The strain along [010] under uniaxial stress giving a density of 10.697 g/cm³ ± 0.004 g/cm³ for CuAuSnBi (P2/m) is sought. Runs are made with MACE-MPA-0 in MACE 0.3.16. Only the settings -1.6, -0.8, 0, +0.8 and +1.6 % are available for calculation.

Starting at 0 %, a value of 10.679 g/cm³ is found. Result so far: too low. It is known that stretching a crystal usually lowers its density. Accordingly, -0.8 % was run next and gave 10.699 g/cm³. The result lies within the tolerance of the target, so the search was ended after two runs.